# The biaxial strain in its plane that brings SnSe (single layer) to the wanted electron affinity

You want to know what biaxial strain in its plane brings the electron affinity of SnSe (single layer) to 3.862 eV, give or take 0.005 eV. I find out with LDA in CP2K. The available runs cover 0, +0.75, +1.5 and +2.25 %, with nothing in between.

My first run is at 0 %. It gives 3.768 eV. A value below the target came from the very first run, which used an extreme setting. Only the settings on the opposite side are left, and +0.75 % is tried next, giving 3.782 eV.

The value moves toward the target without reaching it, so I go on to +1.5 % and get 3.821 eV. From the last two runs, a linear estimate gives about +2.29 %. The nearest available setting is +2.25 %, and there I get 3.859 eV. With 3.859 eV at +2.25 %, the target is met after four runs.